# Locating a crystal with a given ionisation energy among single layers

Using the unnamed code with r2SCAN+rVV10, we calculate the ionisation energy of 11 single layers, one at a time, looking for a value of 5.925 eV within 0.040 eV.

For each candidate the band gap is known from earlier work, and the values are shown below.

| candidate | band gap (eV) |
|---|---|
| Hf4PtSe2S8 | 1.2 |
| BN | 5.2 |
| WS2 | 2.0 |
| BP | 1.1 |
| Mo3Se2S4 | 1.7 |
| BSb | 0.4 |
| PbBi2Te4 | 1.3 |
| Cr2InFeI4O4 | 0.3 |
| BAs | 1.0 |
| MoTe4Br | 1.3 |
| InTe | 2.0 |

In earlier results for single layers, crystals with a larger band gap have usually had a higher ionisation energy. The search makes use of this trend.

The first candidate is PbBi2Te4, whose ionisation energy comes out at 5.599 eV. Since the value is too low, we try WS2, whose band gap is larger at 2.0 eV. The result is 5.957 eV. That is within the tolerance, so the search ends here after two runs.